I ask which of 11 crystals of space group R-3m has a maximum zone-centre phonon frequency without LO shift of 705.20 cm⁻¹, within 20.00 cm⁻¹, and calculate the maximum zone-centre phonon frequency without LO shift for one candidate at a time with PET-OMAD-S in UPET 0.3.1. The table below gives the known mean atomic mass of all candidates.

| candidate | mean atomic mass (u) |
|---|---|
| ScAl2GaN4 | 28.08 |
| InSbTe2 | 122.94 |
| Mg4ZnSb | 47.39 |
| ZrSn3Te8 | 122.35 |
| GeBiTe2 | 134.20 |
| Ba2SbCl | 107.97 |
| Sr2NCl | 56.17 |
| ZrSn3S8 | 58.65 |
| ZrSn3Se8 | 89.93 |
| InHg | 157.70 |
| VMoC2 | 42.73 |

For crystals of space group R-3m, earlier results show that a lower maximum zone-centre phonon frequency without LO shift mostly comes with a higher mean atomic mass. This guides my choice among the candidates.

The first candidate is ZrSn3Se8, and its maximum zone-centre phonon frequency without LO shift comes out as 232.90 cm⁻¹. To bring the value up I take ScAl2GaN4, whose mean atomic mass of 28.08 u is lower. It yields 748.84 cm⁻¹. From the last two results, a straight line points to a mean atomic mass of about 33.31 u. I take VMoC2, whose mean atomic mass of 42.73 u is the closest remaining, and get 703.58 cm⁻¹. That meets the target: VMoC2 gives 703.58 cm⁻¹, after three runs in all.